# On the pressure needed for a given mean nearest-neighbour distance in Cu2O (Pn-3m)

Calculations with revPBE in VASP are used to find at which pressure the mean nearest-neighbour distance of Cu2O (Pn-3m) comes to 1.84 Å, within 0.01 Å. Runs could be performed at 0, 2.5, 5 and 7.5 GPa and at no other settings.

To begin with, a run at 2.5 GPa gives 1.87 Å. Here the value was too high, and pressure usually brings the atoms closer together. The next setting chosen on that basis was 7.5 GPa, giving 1.84 Å. That result is within the tolerance, and no further runs were needed.